# Finding a crystal with a target minimum direct gap among crystals of space group P3m1

Using GPAW at the GLLB-SC level, I search 12 crystals of space group P3m1 for a minimum direct gap of 3.567 eV, with a tolerance of 0.100 eV, calculating one candidate at a time. The geometries come from an earlier relaxation with PBEsol, not from the method used for the properties. I use the known mean atomic mass of the candidates, given below, to guide the search.

| candidate | mean atomic mass (u) |
|---|---|
| SrZnCdAs2 | 83.05 |
| Cd3HgTe4 | 131.03 |
| Be5CdSe6 | 52.61 |
| ZnBeS2 | 34.63 |
| MgZnCd4Te4Se2 | 100.64 |
| MgCdTeS | 74.09 |
| CaZn3S4 | 45.56 |
| CdSiCS | 46.14 |
| BaAlSiH | 48.35 |
| Mg4TeSeS2 | 45.99 |
| MgCd3TeSe3 | 90.76 |
| ZnCdHgS3 | 79.09 |

Since earlier results for crystals of space group P3m1 mostly pair a higher mean atomic mass with a smaller minimum direct gap, I use the mean atomic mass to pick which candidate to try.

I begin with ZnBeS2 and find a minimum direct gap of 5.098 eV.

The value lies above the target, so I select MgCdTeS, with a higher mean atomic mass of 74.09 u. I find 1.571 eV.

The last two results, joined by a straight line, place the target at a mean atomic mass of roughly 51.76 u. I take Be5CdSe6, whose mean atomic mass of 52.61 u is closest, and obtain 2.612 eV.

Since the value is too low, the next candidate should have a lower mean atomic mass. I take CaZn3S4 (45.56 u), which yields 3.573 eV.

I therefore take this crystal as the one I was looking for, since its result meets the target within the tolerance. In total I made four runs.